Searching among crystals of space group P-6m2 that contain arsenic for a target Fermi velocity

Which of 14 crystals of space group P-6m2 that contain arsenic has a Fermi velocity of 3.75 ×10⁵ m/s, within 0.10 ×10⁵ m/s? To answer this, the Fermi velocity was calculated one candidate at a time using PBEsol in GPAW 26.7.0.

The mean atomic mass of every candidate is already known and is listed in the table below.

| candidate | mean atomic mass (u) |
|---|---|
| NbMoAs2 | 85 |
| ZnCdAsCl | 72 |
| Mn2AsP | 54 |
| Zn2AsI | 83 |
| Fe2AsCl | 56 |
| MgNiAsCl | 48 |
| Ni2BiAs | 100 |
| Mn2AsN | 50 |
| Co2AsP | 56 |
| Fe2AsBr | 67 |
| Cd2AsI | 107 |
| Mo2AsP | 74 |
| Co2AsI | 80 |
| Mn2SbAs | 77 |

Among crystals of space group P-6m2 that contain arsenic, previous results suggest that when the mean atomic mass is higher, the Fermi velocity is mostly higher too, so this relation was used to select candidates.

The first candidate is Mn2AsP, whose Fermi velocity comes out as 3.09 ×10⁵ m/s. Since the result is too low, I chose a crystal with a higher mean atomic mass next, namely Fe2AsBr (67 u), and it gives 2.16 ×10⁵ m/s. Contrary to the rule of thumb, the result for Fe2AsBr went away from the target, showing that the mean atomic mass is not all that counts, and so the search carries on. Because the last result is too low, NbMoAs2 was taken next, as its mean atomic mass of 85 u is higher, and the calculation gives 3.77 ×10⁵ m/s. This is close enough to the target of 3.75 ×10⁵ m/s, so this crystal is the one that was sought, found after three runs.